The share of Sb replaced by Bi needed for a chosen lattice parameter a in Ge2Sb2Te5 (Cm)

The question is at which share of Sb replaced by Bi the lattice parameter a of Ge2Sb2Te5 (Cm) reaches 13.611 Å, within 0.010 Å. We answer it with MACE-MPA-0 calculations in MACE 0.3.16. Only 0, 25, 50, 75 and 100 % are possible settings for a run here.

The first run, at 0 %, gives 13.560 Å. The first run used a setting at the end of the range. Its result was too low. Only settings on one side remain. The next run uses 25 %. It gives 13.607 Å. That is within the tolerance, so the search stops here.